Searching among crystals of space group C2/c for a chosen band gap

Which of 11 crystals of space group C2/c has a band gap of 2.61 eV, within 0.10 eV? To answer this, the band gap of one candidate after another is calculated with optB88-vdW in CP2K. The mean nearest-neighbour distance of each candidate is already known from earlier calculations and is listed in the table below.

| candidate | mean nearest-neighbour distance (Å) |
|---|---|
| HfCl4 | 2.3794 |
| ZrCl4 | 2.4069 |
| SnO2 | 1.9886 |
| CO2 | 1.3902 |
| Ta2O5 | 1.8953 |
| V2O5 | 1.7133 |
| SnCl4 | 2.4291 |
| PdP2 | 2.2763 |
| MgAg2 | 2.8868 |
| KVSe2 | 2.6346 |
| Nb2O5 | 1.8757 |

Among crystals of space group C2/c, a larger mean nearest-neighbour distance has mostly gone together with a smaller band gap in earlier results, and the search uses this as a guide.

We begin with SnCl4, for which the calculation gives 1.74 eV.

The result lies below the target, so the next choice is PdP2, with a smaller mean nearest-neighbour distance of 2.2763 Å. This gives 0.35 eV.

The result for PdP2 moved away from the target, contrary to the rule of thumb, so the mean nearest-neighbour distance is evidently not all that counts. The search continues. Since the last result is too low, Nb2O5 is chosen next for its smaller mean nearest-neighbour distance of 1.8757 Å. The calculation gives 2.55 eV.

After three runs, the target is reached: Nb2O5 gives 2.55 eV, close enough to 2.61 eV.